**Which strain along [001] under uniaxial stress gives GaIn3Sb3P (Pmm2) the mean nearest-neighbour distance we want?**

Using r2SCAN+rVV10 in VASP, I look for the strain along [001] under uniaxial stress at which the mean nearest-neighbour distance of GaIn3Sb3P (Pmm2) equals 2.6826 Å, within 0.0005 Å. I can only run the calculations at 0, +1.2, +2.4 and +3.6 %, so the answer must be picked from these settings.

At 0 %, the first result is 2.6797 Å. With the value too low, I look at what we know: stretching a crystal usually moves its atoms apart. This points me to +2.4 %, and that run gives 2.6861 Å.

I fit a straight line to the last two runs and read off about +1.1 %. The run at +1.2 %, the nearest available setting, gives 2.6827 Å. That is within the tolerance, which ends the search.